### Candidate search for a specified minimum direct gap among crystals that contain oxygen

This search looked for a crystal among 13 crystals that contain oxygen whose minimum direct gap was 8.8 eV to within 0.2 eV. Each candidate was calculated separately with B3PW91 in VASP. These calculations started from structures that had already been relaxed with r2SCAN. Values of mean atomic mass, available in advance for all candidates, are listed here.

| candidate | mean atomic mass (u) |
|---|---|
| CuAgBi2O4 (P-6m2) | 81.7 |
| ZnAlNO (Pmc2_1) | 30.6 |
| Sr2SiO4 (I4/mmm) | 38.2 |
| SiGeSn2O8 (I-4m2) | 38.8 |
| LaTaO4 (Cmc2_1) | 64.0 |
| Zr2SiGeO8 (I-4m2) | 34.3 |
| Al2CuAgO4 (P-6m2) | 36.2 |
| LiAlO2 (I4_1/amd) | 16.5 |
| La4TeSO4 (Cmmm) | 77.9 |
| Y2CuAgO4 (P-6m2) | 51.7 |
| Ti2SiGeO8 (I-4m2) | 27.0 |
| ZnInNO (Pmc2_1) | 52.6 |
| Ta2ZnO6 (P4_2/mnm) | 58.1 |

Among crystals that contain oxygen, a higher mean atomic mass had mostly gone with a smaller minimum direct gap in earlier results, and the choice was guided by this.

Starting with ZnAlNO, the result was 4.2 eV. Since the last result fell short of the target, LiAlO2 was tried next, as its mean atomic mass of 16.5 u was lower. It gave 8.7 eV. This crystal was accepted as the one sought, which ended the search.